**Screening crystals of space group R32 for a target density**

This search goes through 13 crystals of space group R32 to find one with a density of 3.93 g/cm³ within 0.40 g/cm³. The calculations use LDA in SIESTA, one crystal at a time. Known values of the mean atomic mass for the candidates are collected in this table.

```
candidate  mean atomic mass (u)
ScBN2                      20.9
MgSnO3                     38.2
Ni3Se2                     66.8
Al5InN6                    27.8
AlGaSe3                    66.7
AlGaO3                     28.9
AlInO3                     38.0
Sc2PbB2O7                  35.9
In5Sn                     115.5
SrSc2B2O7                  25.9
Ta3CN2                     97.1
CdSnO3                     55.8
Ta2VN3                     75.8
```

In earlier results for crystals of space group R32, crystals with a higher mean atomic mass were mostly found to have a higher density. This is taken into account when selecting the next candidate. We start with Ta2VN3, which gives 12.90 g/cm³. This is too high, so a crystal with a lower mean atomic mass is next: ScBN2, whose mean atomic mass is 20.9 u. It gives 3.19 g/cm³. A straight line through the last two results places the target at a mean atomic mass of about 25.1 u. The closest remaining candidate is SrSc2B2O7 (25.9 u), which gives 2.72 g/cm³. Against expectation, the result for SrSc2B2O7 is further off. The mean atomic mass is only a rough guide, and the search proceeds. To bring the value up, we go to a higher mean atomic mass. The candidate Sc2PbB2O7, at 35.9 u, gives 3.69 g/cm³. This crystal is the one sought, and the search ends with four runs in total.